This entry determines, by calculations with MACE-MPA-0 in MACE, the share of O replaced by S that brings the lattice parameter c of SiGeO4 (I-4) to 8.4927 Å within 0.0100 Å. The available runs are limited to the settings 0, 25, 50, 75 and 100 %.

Starting at 0 %, one obtains 7.5007 Å. The search began at the end of the range. That first value was too low. So the remaining settings all lie on one side. Next comes 50 %, which gives 8.4901 Å. The result meets the target within the tolerance, and the search stops here, after two runs.